Question: for which biaxial strain in the (0001) plane is the volume per atom of AlGaSbAs (P3m1) equal to 25.7 Å³, within 0.1 Å³? I settle it with calculations at the PBEsol level in GPAW 26.7.0. For the calculations, I am limited to -2, -1, 0, +1 and +2 %.

My first calculation is at -1 %, and the result is 25.3 Å³. With the value too low, I use the fact that stretching a crystal usually gives it more volume and pick 0 % next. This gives 25.7 Å³. With this I have met the target of 25.7 Å³ after two runs.